Which of 13 crystals that contain zirconium has a Debye temperature of 626 K, within 20 K? The Debye temperature is calculated for one candidate at a time. The calculations use PET-OMAD-S in UPET.

The table below shows the known mean atomic mass of each candidate.

```
candidate      structure  mean atomic mass (u)
ZrPdGe      half-Heusler                  90.1
ZrTaN2               P-6                  75.0
ZrO2              P2_1/c                  41.1
Na2ZrMoO6             R3                  32.9
Zr2Nb4C3           P-3m1                  65.6
ZrCd3             I4/mmm                 107.1
Zr2VB6              R-3m                  33.1
Zr3TeSe3S2            R3                  78.0
ZrPd4Si              P-6                  90.8
Zr5C2N3             R-3m                  52.2
ZrAlC2            P4/mmm                  35.6
SrZrAl2Ge2          Imm2                  63.0
ZrNbN2              C2/m                  53.0
```

The choice is guided by earlier results. In crystals that contain zirconium, the mean atomic mass and the Debye temperature mostly move in opposite directions. A higher mean atomic mass points to a lower Debye temperature.

The first calculation is for Zr3TeSe3S2. It gives a Debye temperature of 223 K.

That is too low. So the next crystal should have a lower mean atomic mass. The choice is Zr2VB6, with a mean atomic mass of 33.1 u. It gives 918 K.

A linear estimate from the last two results gives a mean atomic mass of about 52.0 u. Zr5C2N3 is nearest among those left. Its mean atomic mass is 52.2 u, and it gives 651 K.

Use a straight line through the two latest results. It suggests a mean atomic mass of about 54.0 u. The nearest candidate left is ZrNbN2, at 53.0 u. It gives 625 K.

This crystal meets the target of 626 K. The search is complete.